Question: at which pressure does the density of Ni5AuSn6 (R-3) reach 10.16 g/cm³, within 0.04 g/cm³? Calculations with LDA in SIESTA 5.4.2 answer it. Runs are possible only at 0, 4, 8 and 12 GPa.

The first run, at 0 GPa, gives 9.62 g/cm³. The current result is too low. It is known that pressure raises the density. This points to 4 GPa, which gives 9.89 g/cm³. By a straight line through the two latest runs, the target falls at about 8.0 GPa. The closest setting, 8 GPa, yields 10.14 g/cm³. This lies within the tolerance, so the search ends after three runs.